Selecting from crystals that contain vanadium by minimum direct gap

Which of 13 crystals that contain vanadium reaches a minimum direct gap of 3.37 eV, within 0.10 eV? We answer this with G0W0@PBE in VASP 6.6.1, calculating one candidate at a time. The crystal structures come from an earlier relaxation with PBEsol.

The mean atomic mass is available in advance for every candidate and appears in the table below.

| candidate | structure | mean atomic mass (u) |
|---|---|---|
| VFeSb | half-Heusler | 76.2 |
| Li2VBiO6 | R3 | 37.0 |
| Mg2VBO6 | R3 | 20.6 |
| KV2HO6 | R3 | 23.8 |
| VCd2BO6 | R3 | 38.3 |
| V2Zn2O7 | C2/m | 31.3 |
| V2AgHO6 | R3 | 30.7 |
| VBO4 | I-4 | 21.0 |
| BiVO4 | I4_1/a | 54.0 |
| Li2VSbO6 | R-3 | 28.3 |
| LaV2InO8 | I-4m2 | 40.3 |
| Na3VO4 | I-42m | 23.0 |
| YVO4 | I4_1/a | 34.0 |

This trend holds for crystals that contain vanadium in earlier results: as the mean atomic mass gets higher, the minimum direct gap mostly gets smaller. It guides which candidate comes next. The search begins with Na3VO4, which gives 6.48 eV. Since the value is too high, we move to a higher mean atomic mass and calculate BiVO4 (54.0 u), which yields 3.40 eV. With this result inside the tolerance, the search is complete.